This brief records a search for the pressure that brings the density of Al4Sb2PN (R3m) to 3.83 g/cm³, to within 0.01 g/cm³, using PBEsol as implemented in the unnamed code. Only the settings 0, 0.5, 1 and 2 GPa are accessible to the calculations.

The search begins at 2 GPa, which gives 3.91 g/cm³. At this stage the result is too high. It is known that pressure raises the density. The search therefore moves to 1 GPa, where the value is 3.85 g/cm³. On a linear estimate from the last two runs, about 0.67 GPa is required. The run at 0.5 GPa, closest to this, gives 3.82 g/cm³. With this result inside the tolerance, the search stops.